### A target effective hole mass among crystals that contain magnesium

Which of 11 crystals that contain magnesium has an effective hole mass of 0.300 mₑ, within 0.060 mₑ? We calculate the effective hole mass for one candidate at a time with optB88-vdW in CP2K 2026.2.

The minimum direct gap of every candidate is known from earlier calculations. The table lists them.

<table>
<tr><th>candidate</th><th>minimum direct gap (eV)</th></tr>
<tr><td>MgZnSe2 (P-4m2)</td><td>1.567</td></tr>
<tr><td>Mg5ZnO6 (P-6m2)</td><td>2.695</td></tr>
<tr><td>MgCN2 (R-3m)</td><td>4.622</td></tr>
<tr><td>Mg5ZnO6 (Cmmm)</td><td>3.643</td></tr>
<tr><td>Mg3ZnSi4N8 (P1)</td><td>4.117</td></tr>
<tr><td>Mg4ZrN4 (P-43m)</td><td>2.720</td></tr>
<tr><td>MgPbS2 (R3m)</td><td>1.660</td></tr>
<tr><td>MgZnSe2 (R3m)</td><td>1.391</td></tr>
<tr><td>MgZn3Te4 (P3m1)</td><td>1.083</td></tr>
<tr><td>Mg4As2Se (P-6m2)</td><td>0.389</td></tr>
<tr><td>MgBrF (P6_3/mmc)</td><td>3.535</td></tr>
</table>

Earlier results for crystals that contain magnesium link the two properties: a larger minimum direct gap usually means a larger effective hole mass. We use this to choose.

We start with MgZn3Te4, which gives 0.233 mₑ.

The value is too low. Next comes MgZnSe2 (R3m), whose minimum direct gap is larger, at 1.391 eV. It gives 0.298 mₑ.

That matches the target of 0.300 mₑ. The search ends here.